**A target electron affinity among films with (11-20) faces**

Here 13 films with (11-20) faces are searched for an electron affinity of 3.88 eV, within 0.07 eV, with one candidate at a time calculated by PBE+D3(BJ) in GPAW. Structural relaxation preceded these calculations and was done with PBE. The band gap of each candidate is known from earlier calculations and is listed below.

```
candidate            crystal structure                    film  band gap (eV)
CuCl(11-20)                   wurtzite                   7.6 Å           1.44
Ga2PN(11-20)                       R3m                   3.6 Å           2.28
AlGaSbAs(11-20)                   P3m1                  10.6 Å           0.98
CdSiAs2(11-20)                       –  8 Å, As at the surface           0.35
Cd2Si2As3P(11-20)                    –   8 Å, P at the surface           0.40
Cd2Si2BiAs3(11-20)                   –  8 Å, Bi at the surface           0.24
CdTe(11-20)                   wurtzite                  11.7 Å           1.46
Ga2AsP(11-20)                      R3m                   6.0 Å           0.43
Sr2AgAuBi2(11-20)                P-6m2                   9.8 Å           0.29
Be3Se2S(11-20)                       –  11 Å, S at the surface           3.13
Al2Ga2BiSb2P(11-20)                  –   9 Å, P at the surface           0.61
K2NaCl3(11-20)                   P-3m1                   8.6 Å           4.36
Li4CdP2(11-20)                    R-3m                  10.9 Å           0.86
```

Earlier results for films with (11-20) faces show that those with a larger band gap mostly have a smaller electron affinity, which guides the choice among these candidates. First comes Ga2AsP(11-20), with an electron affinity of 4.78 eV. With the result above the target, CdTe(11-20) is chosen for its larger band gap of 1.46 eV. It gives 3.90 eV. Since this is within the tolerance of the target value, this crystal is the one that was looked for, found after two runs.